Target: a uniaxial stress of 4.212 GPa for TaW2Si4Ge2 (Cm), within 0.900 GPa. Variable: strain along [100] under uniaxial stress. Method: r2SCAN in VASP 6.6.1. The settings at which a run can be performed are -2, -1, +1 and +2 %, and no intermediate values are available.

A first calculation at -1 % gives -4.701 GPa.

With the result too low, the search turns to the side indicated by physics: more stretching needs more tensile stress. Accordingly, +1 % is run next and returns 4.335 GPa.

This meets the target of 4.212 GPa within the tolerance, and the search is complete after two runs.